Which biaxial strain in the (001) plane gives C (diamond) the wanted volume per atom

The question is at which biaxial strain in the (001) plane the volume per atom of C (diamond) reaches 5.672 Å³, within 0.020 Å³. I answered it with LDA calculations in CP2K. Settings other than -1.5, 0, +1.5 and +3 % cannot be run.

The first setting is 0 %. The result is 5.518 Å³. The value so far is too low. Since stretching a crystal usually gives it more volume, the next run was +3 %, which gave 5.810 Å³. The last two runs give a linear estimate of about +1.6 %. The next run is at +1.5 %, the nearest setting, and gives 5.663 Å³. This meets the target of 5.672 Å³ within the tolerance, and the search stops after three runs.